We want to find the biaxial strain in the (001) plane at which TaW6 (C2/m) has a density of 19.2 g/cm³, give or take 0.1 g/cm³. The runs use EAM in LAMMPS. The choice is limited to -3.6, -2.4, -1.2 and 0 %. Runs at other settings are not possible.

A first run at 0 % yields 18.9 g/cm³. The result so far is too low, and stretching a crystal usually lowers its density. On that basis the search continues with −2.4 %, which returns 19.5 g/cm³. A linear estimate from the last two runs puts the target near −1.2 %. We run at −1.2 %, the closest setting available, and get 19.2 g/cm³. The result lies within the tolerance, which completes the search after three runs.

Below, the same runs are set out in a single table, in the order in which they were carried out.

| strain (%) | density (g/cm³) |
|---|---|
| 0 | 18.9 |
| −2.4 | 19.5 |
| −1.2 | 19.2 |